The task is to determine the pressure that brings the volume per atom of AlIn3B2N6 (Cm) to 11.027 Å³ ± 0.030 Å³, by calculations with PBEsol in VASP. Results can be obtained at 0, 2.5, 5 and 10 GPa, but not at intermediate settings.

A first calculation at 2.5 GPa yields 10.853 Å³. It is established that pressure lowers the volume per atom. With the value so far too low, the search continues at 0 GPa. The result is 11.012 Å³. This meets the tolerance. The search is complete.